The volume per atom of In2TeS (Fmmm) should come to 29.97 Å³, within 0.04 Å³. I search over the biaxial strain in the (001) plane, with r2SCAN in VASP 6.6.1. The available settings are -1, -0.5, 0, +0.5 and +1 %, and nothing in between.

At −1 % the result is 29.80 Å³. The value so far is too low. Since stretching a crystal usually gives it more volume, I moved to −0.5 %, which gave 29.99 Å³. This result is within the tolerance, so no further runs are needed.